At which biaxial strain in the (11-20) plane does SiGe5N8 (R-3m) have a minimum direct gap of 2.70 eV, within 0.03 eV? Calculations with HSE06@PBE in GPAW 26.7.0 provide the answer. The atomic positions and cell shapes had already been relaxed with PBE before the present calculations. It is worth keeping in mind that the runs are limited to a fixed set of settings, namely 0, +0.75, +1.5 and +2.25 %.

The search begins at 0 %, where the value is 3.25 eV. Since the first run, made at the end of the range, gave a value that was too high, every setting that could lower it lies on the same side. We take +0.75 % next and find 3.13 eV. The change was in the right direction, yet too small. Going further, to +1.5 %, gives 2.92 eV. The linear estimate from the last two runs is about +2.29 %. The nearest available setting is +2.25 %, and there the value is 2.70 eV. The result therefore meets the target of 2.70 eV within the tolerance, and we end the search.